For GeBiSbTe4 (Cm), the density should come to 6.891 g/cm³, within 0.020 g/cm³. Calculations with r2SCAN+rVV10 in VASP determine the biaxial strain in the (100) plane needed. Calculations are available only at the following settings: -3.6, -2.4, -1.2 and 0 %.

The first run, at 0 %, gives 6.681 g/cm³. The value so far is too low. Since stretching a crystal usually lowers its density, the next run moves to −2.4 %, which gives 6.878 g/cm³. The result is close enough to the target of 6.891 g/cm³, and the search stops here.